# A search among crystals that contain antimony for a given elastic constant C44

The task is to identify which of 13 crystals that contain antimony has an elastic constant C44 within 0.9 GPa of 39.7 GPa, calculating the elastic constant C44 with r2SCAN+D3(BJ) in VASP for one candidate at a time. For each candidate, the mean nearest-neighbour distance is known from earlier calculations:

| candidate | structure | mean nearest-neighbour distance (Å) |
|---|---|---|
| Al2SbAs | P-4m2 | 2.52 |
| AlSb | zinc blende | 2.66 |
| GaSb | zinc blende | 2.64 |
| Sb4Se3 | R-3m | 2.85 |
| Mg3Sb2 | P-3m1 | 2.86 |
| SnSb | rock salt | 3.05 |
| BiSb7 | R3m | 2.93 |
| AlGaInSb3 | P3m1 | 2.68 |
| BiSbTe3 | R3m | 3.06 |
| BiSbSe3 | R3m | 2.86 |
| In2SbAs | P-4m2 | 2.70 |
| InSb | wurtzite | 2.82 |
| AlGaIn2Sb4 | P3m1 | 2.71 |

The search draws on a trend seen earlier for crystals that contain antimony: a larger mean nearest-neighbour distance mostly comes with a lower elastic constant C44.

For Mg3Sb2, the first candidate, the elastic constant C44 comes out at 18.1 GPa.

The result falls short of the target. Moving to a smaller mean nearest-neighbour distance, we take Al2SbAs (2.52 Å), which gives 48.5 GPa.

From a straight line through the last two points, the target lies at a mean nearest-neighbour distance of about 2.62 Å, so GaSb, the nearest remaining candidate at 2.64 Å, is next and gives 40.2 GPa.

This is the crystal the search was looking for.